For CaPb2I6 (P3m1), the question is which biaxial strain in the (0001) plane gives a volume per atom of 40.710 Å³, within 0.050 Å³. Calculations with PET-OMat-S+D3(BJ), run in UPET, are used to answer it. The data set covers the settings -0.75, 0, +0.75 and +1.5 % and no others.

At 0 %, the starting point, the result is 41.033 Å³. Because stretching a crystal usually gives it more volume, a result that is too high tells us which side to search on. The next run uses −0.75 % and gives 40.685 Å³. The value is within the tolerance, which completes the search after two runs. Between the calculated points, an interpolation places exactly 40.710 Å³ at roughly −0.696 %.